### Finding the pressure that gives Sr3HfTi2O9 (P4/mmm) a chosen lattice parameter a

What pressure gives Sr3HfTi2O9 (P4/mmm) a lattice parameter a of 3.97 Å, within 0.01 Å? r2SCAN calculations in the unnamed plane-wave code provide the answer. The choice is limited to 0, 4, 8, 12 and 16 GPa, since runs are possible only there.

The search starts at 0 GPa, which gives 4.00 Å.

The value so far is too high. Since pressure usually shortens the lattice parameters, the next setting is 4 GPa, which gives 3.97 Å. The search therefore ends, since the result is within the tolerance.